Using PBEsol in GPAW 26.7.0, we searched for the share of Mg replaced by Cd at which the mean nearest-neighbour distance of MgZnO2 (P3m1) came to 2.0148 Å, within 0.0020 Å. Calculations could be done only for the settings 0, 33.3, 66.7 and 100 %, and no values between or beyond these were available.

The search began at 66.7 %, with a result of 1.9975 Å.

The value was below the target. Since one run could not show the direction, a second run was made at 100 %, which gave 2.0135 Å.

The result was within the tolerance, and the search ended here after two runs.